Finding the pressure that gives Co3RuSi8 (R-3m) a chosen volume per atom

For Co3RuSi8 (R-3m), we search for the pressure that brings the volume per atom to 12.900 Å³, allowing a deviation of 0.020 Å³. All runs use r2SCAN in the unnamed code. Only the following settings are available for runs: 0, 2.5, 5 and 7.5 GPa.

The run at 7.5 GPa comes first and gives 12.616 Å³. Here pressure lowers the volume per atom. With the value so far too low, that places the next run at 2.5 GPa, and the result there is 12.911 Å³. That is within the tolerance, and the search is complete.